For MgAuSn (half-Heusler), the pressure is varied until the Fermi velocity reaches 10.45 ×10⁵ m/s within 0.02 ×10⁵ m/s. All runs use PBEsol in GPAW. Calculations can be performed at 0, 1.5, 3, 4.5 and 6 GPa only.

At 0 GPa, the first run yields 10.12 ×10⁵ m/s. With the first run at an end of the range and its value too low, only one direction is left to explore. The workflow continues with 3 GPa: 10.36 ×10⁵ m/s.

A straight line through the last two runs reaches the target at about 4.1 GPa. The nearest available setting is 4.5 GPa, which gives 10.45 ×10⁵ m/s. With this result inside the tolerance, the workflow finishes after three runs.